Our question is this: which biaxial strain in the (100) plane brings the strain normal to the plane of Nb2Ge2BiSb (P4mm) to 0.73 %, to within 0.10 %? To find out, we run calculations with PET-MAD-S 1.6 in UPET. The available settings are -1.6, -0.8, +0.8 and +1.6 %, and runs can only be done at these values.

The first run, at +1.6 %, gives -1.29 %. The current result is too low. We can use what we know, namely that a crystal that is stretched in a plane usually gets thinner across it, to pick -0.8 % as the next setting. It gives 0.68 %. Good, that lies within the tolerance of the target value. The search ends here.